The question for Ge2As2Te5 (P-3m1) is which biaxial strain in the (0001) plane gives a minimum direct gap of 0.43 eV within 0.01 eV. Runs with rVV10 in the unnamed code settle it. We can run the calculation at -1.2, 0, +1.2 and +2.4 %, but not at any other setting.

A first run at +2.4 % yields 0.35 eV. Run one was made at the edge of the available settings. Its value was too low, which leaves settings on one side only. Setting 0 % comes next and gives 0.41 eV. Drawing a straight line through the last two points gives about -0.8 %. The nearest setting we can use, -1.2 %, yields 0.43 eV. That meets the target of 0.43 eV within the tolerance. The search ends after three runs.